Finding the pressure for a set volume per atom in Zn3SnO4 (P3m1)

This entry finds the pressure at which the volume per atom of Zn3SnO4 (P3m1) reaches 13.67 Å³, within 0.05 Å³. Calculations with PET-OMat-S in UPET supply each value. Only the settings 0, 2, 4 and 8 GPa are available for this search.

A first run at 0 GPa returns 13.92 Å³. So far the result is too high, and pressure lowers the volume per atom. The next run therefore uses 4 GPa and yields 13.38 Å³.

A linear estimate from the last two runs puts the target near 1.9 GPa. The run at 2 GPa, the closest setting available, gives 13.64 Å³. With this result inside the tolerance, the search concludes after three runs.